The aim is to find, among 11 point defects in crystals that contain yttrium, a crystal whose substitution energy is 5.9 eV to within 0.3 eV. The substitution energy was computed with r2SCAN+rVV10 in the unnamed plane-wave code, one candidate at a time.

Earlier calculations give the change in volume per atom of every candidate. These values are collected in the table below.

```
candidate,crystal structure,defect,change in volume (%)
YC2,I4/mmm,"Si-doped, cell of 24 atoms",2.46
YScGaN3,P3m1,"Pb-doped, cell of 24 atoms",3.18
YCuO2,R-3m,"Cd-doped, cell of 28 atoms",0.99
YScInN3,Imm2,"Ti-doped, cell of 54 atoms",-0.94
Y3Ge5,P-62c,"Lu-doped, cell of 32 atoms",-0.51
Y2O3,C2/m,"Sn-doped, cell of 30 atoms",0.38
LaYAl2O6,R32,"Cd-doped, cell of 40 atoms",4.19
SrYCuSe3,Cmcm,"Zn-doped, cell of 36 atoms",0.48
YB4,P4/mbm,"Zr-doped, cell of 40 atoms",-1.08
Y2CN2O2,P6_3/mmc,"Al-doped, cell of 42 atoms",2.59
YScPt2Bi2,P-4m2,"Sb-doped, cell of 24 atoms",-0.72
```

In earlier results for point defects in crystals that contain yttrium, the change in volume per atom and the substitution energy mostly rise together, so that a larger change in volume per atom goes with a higher substitution energy. We use this to pick candidates.

We started with Zn-doped SrYCuSe3, which gives 0.7 eV. The value lies below the target. A crystal with a larger change in volume per atom is therefore next: Pb-doped YScGaN3, whose change in volume per atom is 3.18 %. It gives 7.4 eV. The linear estimate based on the last two results is a change in volume per atom of about 2.58 %. We therefore calculated Al-doped Y2CN2O2, whose change in volume per atom of 2.59 % is the closest among those left, and obtained 3.8 eV. The search did not yield a suitable crystal for the target of 5.9 eV. Based on the values obtained and the rule used to choose candidates, such a crystal should have a change in volume per atom between 2.59 % and 3.18 %. There is no untried candidate in this range. The nearest value was that of Pb-doped YScGaN3, 7.4 eV.